Search over biaxial strain in the (001) plane for a target density in CeO2 (fluorite)

The biaxial strain in the (001) plane is sought at which CeO2 (fluorite) has a density of 7.40 g/cm³ (tolerance 0.01 g/cm³). Runs are done with PBEsol in GPAW. No settings other than -2.4, -1.6, -0.8 and 0 % can be run.

Starting at 0 %, the result is 7.24 g/cm³.

The result so far is too low, and stretching a crystal usually lowers its density. On that basis the search continues with −1.6 %, which returns 7.40 g/cm³. This agrees with the target within tolerance, which ends the search.